The task here is to find the biaxial strain in the (010) plane at which the volume per atom of Y3BiSe2O4 (Amm2) comes to 16.684 Å³, within 0.020 Å³. We answer it by calculation with LDA in CP2K. We are restricted to the settings -1, -0.5, 0, +0.5 and +1 %, since these are the only ones for which calculations can be run.

The first run, at -0.5 %, gives 16.817 Å³.

The value so far is too high. Since stretching a crystal usually gives it more volume, the next setting lies on the side that corrects this, and it is -1 %. It gives 16.695 Å³.

This lies within the tolerance of the target, so the search ends after two runs.